### Matching a required lattice parameter c within a set of crystals of space group P321 that contain fluorine

Among 11 crystals of space group P321 that contain fluorine, I look for a lattice parameter c of 4.854 Å within 0.020 Å. Each candidate is calculated in turn with PBE+U in VASP 6.6.1. I use the known mean atomic mass of the candidates, given below, to guide the search.

| candidate | mean atomic mass (u) |
|---|---|
| LiMnGaF6 | 27.29 |
| LiMnInF6 | 32.30 |
| NaCrAgF6 | 32.98 |
| GaCoAgF6 | 38.95 |
| NaFeHgF6 | 43.71 |
| FeCoCuF6 | 32.48 |
| LiInCoF6 | 32.74 |
| LiGaCoF6 | 27.73 |
| NaInNiF6 | 34.50 |
| LiMnAlF6 | 22.54 |
| ZnFeAgF6 | 38.12 |

Earlier results for crystals of space group P321 that contain fluorine show that those with a higher mean atomic mass mostly have a larger lattice parameter c. I use this trend to guide the choice of the next candidate.

I start with NaFeHgF6, whose lattice parameter c comes out as 5.204 Å. With the result above the target, I move to LiMnInF6, whose mean atomic mass of 32.30 u is lower. The calculation gives 4.846 Å. This crystal matches the target of 4.854 Å within the tolerance, so it is the one I was looking for. The search took two runs.